At which share of Si replaced by Hf does the shear modulus of SiO2 (rutile) reach 214.2 GPa, within 5.0 GPa? Calculations with PBEsol in VASP are used to answer this. Calculations are available at 0, 25, 75 and 100 % and at no other settings.

We begin at 100 %, where the calculation yields 105.9 GPa. The first run was placed at one end of the range of settings, and its result came out too low. Only settings on one side are left to try, so the search moves to 25 %, which gives 148.2 GPa. Since the value moved towards the target without getting there, 0 %, further in the same direction, is tried next and gives 211.2 GPa. Since this falls within the tolerance, the search is complete.